Target: a maximum lasting d-shell moment of 0.803 μB, within 0.080 μB, among 11 crystals that contain tellurium. Candidates are calculated sequentially with PBEsol+DMFT in w2dynamics. All structures were first relaxed with r2SCAN+D3(BJ) and then used unchanged in the calculations. The calculations assume a paramagnet at 600 K. For reference, the table below lists the maximum instantaneous d-shell moment of every candidate, taken from earlier calculations.

| candidate | structure | max. instantaneous moment of a d shell (μB) |
|---|---|---|
| MoTe2 | P2_1/m | 1.76 |
| HfTiVTe2S4 | Cm | 2.50 |
| PdTe2 | CdI2 type | 0.81 |
| TiPtTe4 | P2/m | 1.55 |
| TiTeSe | P2_1/m | 1.51 |
| Hf3TiTe8 | R-3m | 1.53 |
| Ti4Te5S3 | Cm | 1.55 |
| TiTe3 | P2_1/m | 1.58 |
| Ti2VTe2S4 | C2/m | 2.45 |
| NbPt2Te3Se3 | P3m1 | 1.79 |
| TiGeTe6 | C2/m | 1.58 |

Earlier results for crystals that contain tellurium show that those with a larger maximum instantaneous d-shell moment mostly have a larger maximum lasting d-shell moment, and this guides the choice of the next candidate.

The calculation for TiGeTe6, the first candidate, yields a maximum lasting d-shell moment of 0.065 μB.

Too low. The next choice is NbPt2Te3Se3, whose maximum instantaneous d-shell moment of 1.79 μB is larger, and it yields 0.373 μB.

The result lies below the target. We therefore move to a larger maximum instantaneous d-shell moment and try Ti2VTe2S4 (2.45 μB), which gives 1.989 μB.

The search ends here without a match. On the basis of the results so far and the rule guiding the search, the wanted crystal should have a maximum instantaneous d-shell moment between 1.79 μB and 2.45 μB, but none of the candidates not yet calculated falls in that range. The closest result was that of NbPt2Te3Se3, at 0.373 μB.